In this example we ask at which uniaxial strain along x the band gap of HfS2 (CdI2 type) reaches 0.76 eV, within 0.01 eV. We answer the question with calculations using PBE+D3(BJ) in the unnamed code. In the present case, a calculation can be run at -3, -2.5, -2, -1.5, -1, -0.5, 0, +0.5, +1, +1.5, +2, +2.5 and +3 % only.

To begin with, we try 0 %, and the result is 0.85 eV. So far the result is too high. To find out which direction lowers it, we try +0.5 % and obtain 0.86 eV. Assuming a straight line through the two most recent points, we expect the target at about -4.50 %. The run at -3 %, the nearest available setting, gives 0.63 eV.

The last two runs define a straight line, which crosses the target at approximately -1.02 %. At the nearest available setting, -1 %, we obtain 0.79 eV. A straight line through the last two results reaches the target at about -1.38 %. The nearest available setting is -1.5 %, which gives 0.76 eV. Since this value is close enough to the target of 0.76 eV, the search is complete. It took five runs.